Finding the pressure that gives MgZn2O3 (P3m1) the wanted minimum direct gap

The goal is a minimum direct gap of 2.74 eV for MgZn2O3 (P3m1), within 0.02 eV. We change the pressure and calculate the minimum direct gap with G0W0@PBE, using VASP. Before these calculations, the structures were relaxed with a different method, PBEsol. The available settings are 0, 4, 8, 12 and 16 GPa. No other values can be used.

We start at 12 GPa. The result is 2.98 eV. The result is above the target. To find the direction, we run at 8 GPa. This gives 2.89 eV. A straight line through the last two runs reaches the target at about 1.3 GPa. The nearest available setting is 0 GPa. It gives 2.74 eV. The result is within the tolerance. The search is done.